Question: which of 16 crystals that contain yttrium reaches a mean nearest-neighbour distance of 2.37 Å, within 0.04 Å? Candidates are taken one by one and calculated with PBEsol in GPAW 26.7.0.

Below, the candidates are listed with their known mean atomic masses.

```
candidate        structure  mean atomic mass (u)
YHfFe4               F-43m                  81.8
Y2CdSe4               P3m1                  86.6
YInN2                 R-3m                  57.9
YScTaNbO8               P2                  44.6
LuYAl2O6            P4/mmm                  41.4
Y2Si2O7             P2_1/c                  31.5
Y4HfTi2SnO14          C2/m                  44.2
YInPt                P-62m                 132.9
YAu2                I4/mmm                 160.9
Y2AgGe2             P4/mbm                  86.2
LaYScTl9              P3m1                 176.0
YPtBi         half-Heusler                 164.3
YSc5InN7                Cm                  37.6
K2Y2SO3                 Pm                  42.0
YRh2Ge2             I4/mmm                  88.0
YTaO4                 C2/c                  55.6
```

For crystals that contain yttrium, earlier results suggest that mean atomic mass and mean nearest-neighbour distance rise together: a higher mean atomic mass usually means a larger mean nearest-neighbour distance. This is how the candidates are chosen.

Candidate 1 is YTaO4. The calculation gives 1.96 Å. Since the value lies below the target, we take Y2CdSe4, whose mean atomic mass is higher at 86.6 u. Its result is 2.63 Å. Through the last two results a straight line suggests a mean atomic mass near 74.6 u. YHfFe4, at 81.8 u, is the nearest of the remaining candidates and gives 2.62 Å. Above the target. Next is YInN2, with a mean atomic mass of 57.9 u, which is lower. The calculation gives 2.37 Å. The result is within the tolerance. This is the crystal we were searching for.